### Reaching a target lattice parameter c in Si7PbC8 (P3m1) by varying the pressure

The question addressed by these PET-OMat-S calculations in UPET is at which pressure the lattice parameter c of Si7PbC8 (P3m1) equals 20.983 Å, within a tolerance of 0.030 Å. Only the settings 0, 5, 10 and 20 GPa were available for the runs.

Starting from 20 GPa, the first result is 20.410 Å. At this point the result is too low. It is known that pressure usually shortens the lattice parameters. This points the search toward 10 GPa, where the value is 20.677 Å.

According to a straight line through the previous two runs, the target lies at about -1.5 GPa. At 0 GPa, the setting closest to this, the calculation gives 21.000 Å. This meets the target of 20.983 Å within the tolerance, so the search stops after three runs.